Selecting from crystals of space group P6_3/mmc that contain oxygen on the basis of density

Among 12 crystals of space group P6_3/mmc that contain oxygen, we seek one with a density of 9.548 g/cm³ to within 0.100 g/cm³, calculating the density with SevenNet-0 in SevenNet 0.13.0 for one candidate at a time. The mean atomic mass, already known for every candidate, is listed below.

| candidate | mean atomic mass (u) |
|---|---|
| Pb3BPO3 | 89 |
| Zn2Al2O5 | 29 |
| Zn2In2O5 | 49 |
| LiAlO2 | 16 |
| SrHfO3 | 63 |
| HfPbO3 | 87 |
| TlCuO2 | 75 |
| BaGeO3 | 52 |
| BaCuO3 | 50 |
| LuInO3 | 68 |
| SrTiO3 | 37 |
| Zn2Ga2O5 | 39 |

Previous results for crystals of space group P6_3/mmc that contain oxygen reveal a positive correlation: those with a higher mean atomic mass mostly exhibit a higher density. This informs the order of evaluation.

The search starts with LuInO3, yielding 7.971 g/cm³.

Since the result lies below the target, the next candidate should have a higher mean atomic mass. The choice is HfPbO3 (87 u), giving 9.596 g/cm³.

Agreement with 9.548 g/cm³ is achieved within the tolerance, identifying this crystal as the one sought.